Searching crystals of two elements for a target minimum direct gap

The task is to identify which of 10 crystals of two elements reaches a minimum direct gap of 1.78 eV within 0.09 eV. Calculations with mTASK in VASP 6.6.1 treat one candidate at a time. Before these calculations, all structures were relaxed with r2SCAN+D3(BJ).

For all candidates, the mean atomic mass is already available, as listed below.

| candidate | structure | mean atomic mass (u) |
|---|---|---|
| BTe | P-3m1 | 69 |
| BSe | R-3m | 45 |
| Te2C | Pnma | 89 |
| GaSe | P6_3/mmc | 74 |
| Se2C | Pnma | 57 |
| SnS2 | R-3m | 61 |
| NiO2 | P6_3mc | 30 |
| GeF4 | C2/c | 30 |
| BS | P-3m1 | 21 |
| HfSe2 | CdI2 type | 112 |

Among crystals of two elements, a higher mean atomic mass mostly goes with a smaller value of minimum direct gap, according to earlier results. The search makes use of this.

1. The search starts with Se2C, whose minimum direct gap comes out as 3.29 eV.
2. Because the result is too high, GaSe is calculated next. Its mean atomic mass of 74 u is higher, and it yields 2.41 eV.
3. A linear estimate from the last two results puts the target near a mean atomic mass of 86 u. The nearest remaining candidate is Te2C (89 u), which yields 1.73 eV.

This crystal matches the target 1.78 eV, so the search stops here after three runs.